A transverse strain of -0.30 %, within 0.04 %, is targeted for Si3N4 (P6_3/m) by varying the strain along [0001] under uniaxial stress. All runs were made in UPET 0.3.1 with PET-OMat-S. It should be kept in mind that calculations are possible at -2, -1, +1 and +2 % and at no other settings.

The initial run was done at -2 % and yields 0.36 %. The value so far is too high. Since a crystal that is stretched in one direction usually shrinks across it, the next run uses -1 %, which gives 0.18 %. A linear estimate from the last two runs puts the target at about +1.7 %. The closest setting available, +2 %, was used and gives -0.37 %. The results at -1 % and +2 % bracket the target. A run at +1 %, between the two, yields -0.19 %. The search ends without a match. The settings +1 % and +2 % are neighbours and bracket the target of -0.30 %, yet both results lie outside the tolerance. +2 % comes closest, giving -0.37 %, and linear interpolation places the target at about +1.6 %.